Selecting a crystal by its effective electron mass from among crystals of 5 elements

Among 15 crystals of 5 elements, one is sought with an effective electron mass of 0.757 mₑ, within 0.060 mₑ. Since each effective electron mass must be calculated with mBJ in VASP, the candidates are taken one by one. All structures were first relaxed with PBE, and the calculations were then performed on them.

Earlier calculations give the band gap for each candidate, as shown below.

| candidate | structure | band gap (eV) |
|---|---|---|
| HfSi3GeSnN8 | Pm | 3.000 |
| BaTeCNCl | P2_1/m | 3.320 |
| SrHfTiPbO6 | Pmmm | 3.027 |
| ZnAgP2HO7 | P-1 | 4.352 |
| MgZn2CdSn2O8 | Pm | 2.656 |
| Y2Sc2AlInN6 | C2 | 2.028 |
| RbHg2BO3F2 | R32 | 3.022 |
| KLiTaNbO6 | R3 | 3.469 |
| RbKMg4As2S2 | C222 | 2.018 |
| BaCNClO | P2_1/m | 6.856 |
| LuScTaNbO8 | P2 | 4.439 |
| Na2AlInSi4O12 | C2 | 6.362 |
| SrTiSnPbO6 | P4_2/mmc | 3.335 |
| YSc4Al4InN10 | P-1 | 1.907 |
| Zr2Si2GeSnN8 | Pm | 2.753 |

The choice is guided by earlier results for crystals of 5 elements, which show that those with a larger band gap mostly have a larger effective electron mass.

1. We begin with HfSi3GeSnN8, which gives 0.438 mₑ.
2. This is too low, so a crystal with a larger band gap is chosen next: KLiTaNbO6, with a band gap of 3.469 eV. It gives 1.116 mₑ.
3. According to a straight line through the last two points, the target lies at a band gap of about 3.221 eV. The remaining candidate closest to this is BaTeCNCl (3.320 eV), giving 1.915 mₑ.
4. This departs from the rule of thumb: BaTeCNCl lies further from the target. The band gap is thus not the only factor, and the search proceeds. Since the value lies above the target, RbHg2BO3F2 follows, with its smaller band gap of 3.022 eV. It yields 0.774 mₑ.

This agrees with the target of 0.757 mₑ within the tolerance, which identifies the crystal sought after four runs.